Target band gap within crystals of space group P-4m2

This entry searches 13 crystals of space group P-4m2 for a band gap of 2.87 eV. A deviation of 0.10 eV is accepted. Each candidate is calculated in turn with B3LYP in VASP 6.6.1. These calculations start from structures relaxed with PBEsol. Already known for all candidates is the mean atomic mass. It appears in the table.

```
candidate  mean atomic mass (u)
Ga2SbP                     73.0
Si7Ge8Sn                   56.0
Al2SbP                     51.7
In2AsP                     83.9
Al2AsP                     40.0
GaAlSb2                    85.1
GeSiC2                     31.2
MgZnTe2                    86.2
In2SbP                     95.6
ZnCdTe2                   108.2
GaAl3N4                    25.8
Cd2SeS                     84.0
TiGeO4                     30.7
```

Earlier results for crystals of space group P-4m2 show a trend. Those with a higher mean atomic mass mostly have a smaller band gap. This guides the choice of candidate. First, ZnCdTe2 is calculated. It gives 2.09 eV. The result falls short. Next comes MgZnTe2, with a lower mean atomic mass of 86.2 u. The calculation gives 2.86 eV. This crystal is the one that was looked for.